For SiO2 (P6_222), which strain along [11-20] under uniaxial stress gives a volume per atom of 13.899 Å³? A result within 0.010 Å³ counts. We find out with PET-OMAD-S in UPET. Keep the available settings in mind. They are -2, -1, 0, +1 and +2 %, and nothing in between.

First run: at +2 %, we get 13.946 Å³.

With the value too high, we look to what we know: stretching a crystal usually gives it more volume. This points to 0 %, which gives 13.856 Å³.

Draw a straight line through the last two results. It hits the target near +1.0 %. We run at +1 %, the closest setting we have, and get 13.903 Å³.

This is close enough to the target of 13.899 Å³, and we stop after three runs.